Question: which of 11 crystals that contain yttrium has a maximum zone-centre phonon frequency without LO shift of 443 cm⁻¹, within 20 cm⁻¹? The maximum zone-centre phonon frequency without LO shift is calculated with PBE in GPAW 26.7.0, one candidate at a time. Already known for every candidate is its mean atomic mass:

```
candidate	structure	mean atomic mass (u)
CaY2Se4	spinel	76.3
YPd2Si2	I4/mmm	71.6
YScGaN3	P3m1	40.9
YAlO3	cubic perovskite	32.8
YInN2	R-3m	57.9
Y2Pt2SbAs	R3m	127.4
Cs2LiYCl6	Fm-3m	57.4
YScInN3	P3m1	48.5
Y2MgTe4	P-6m2	101.8
YHF2	P4/mmm	32.0
YAlO3	P3m1	32.8
```

In earlier results for crystals that contain yttrium, mean atomic masses and maximum zone-centre phonon frequencies without LO shift mostly move in opposite directions. A higher mean atomic mass thus suggests a lower maximum zone-centre phonon frequency without LO shift. YAlO3 (cubic perovskite) is calculated first and gives 776 cm⁻¹. The result is above the target. A higher mean atomic mass is needed, so YInN2 (57.9 u) comes next and gives 531 cm⁻¹. Drawing a straight line through the last two results gives a mean atomic mass of about 66.9 u. The closest remaining crystal is YPd2Si2, at 71.6 u, with 441 cm⁻¹. This crystal meets the target 443 cm⁻¹, and the search ends.